The question is which of 15 crystals that contain germanium has a band gap of 0.524 eV, to within 0.100 eV. The band gap is calculated for one candidate at a time with VASP 6.6.1 at the TPSS level. The calculations start from structures that had been relaxed with PBEsol.

The table below gives the mean atomic mass of each candidate, which is known in advance.

\begin{tabular}{lrr}
\hline
candidate & structure & mean atomic mass (u) \\
\hline
TiNiGe & Pnma & 59.7 \\
Ge2SnO6 & C2 & 40.0 \\
Si3Ge3Sb8 & Pm & 91.2 \\
Si6Ge & R3m & 34.4 \\
CoNiSiGe & Pmn2\_1 & 54.6 \\
GeSe2 & Fdd2 & 76.9 \\
GeSnTe2 & Cm & 111.6 \\
Ge2SnO6 & C222 & 40.0 \\
Ta2GeTe & Imm2 & 140.5 \\
HfWGeSnO8 & Imm2 & 56.8 \\
Sr6SiGeO2 & Imm2 & 65.8 \\
Si4Ge5Sn & I-4m2 & 59.4 \\
Sc2GeTe2Se2 & P1 & 82.2 \\
YAlGe & Cmcm & 62.8 \\
GeTeO4 & Cmmm & 44.0 \\
\hline
\end{tabular}

Which candidate to try is decided with reference to crystals that contain germanium, for which earlier work shows that a higher mean atomic mass is mostly accompanied by a smaller band gap.

The first candidate is TiNiGe, whose band gap comes out at 0.000 eV. This is too low, so a crystal with a lower mean atomic mass is taken next: GeTeO4, whose mean atomic mass is 44.0 u. It gives 0.504 eV. As the value lies within the tolerance of the target, this crystal is the one sought, found after two runs.